For PtSi (Pnma), the share of Pt replaced by Zr yielding a lattice parameter c of 5.888 Å to within 0.010 Å is sought. HSEsol calculations with the unnamed plane-wave code are used for this purpose. The accessible settings were limited to 0, 6.25, 12.5 and 25 %, and no intermediate values were considered.

An initial run at 12.5 % yields 6.103 Å. Being too high, this value is followed by a second run at 25 %, which is needed to determine the direction of change and gives 6.183 Å.

The last step went in the wrong direction, so 0 %, on the other side, is tried next, giving 5.893 Å. This result is within the tolerance, so the search was concluded.